We want to find the pressure at which Ge3C5 (Cm) has a lattice parameter c of 5.415 Å, give or take 0.003 Å. To find it, we run optB88-vdW in SIESTA 5.4.2. Runs exist for 0, 1.5, 3 and 6 GPa. Those are the only settings we can pick from.

Starting at 0 GPa, the result is 5.434 Å. The current value is too high. It is known that pressure usually shortens the lattice parameters. Following that, the next setting is 1.5 GPa, with a result of 5.417 Å. Since this is within the tolerance of the target value, there is no need for another run.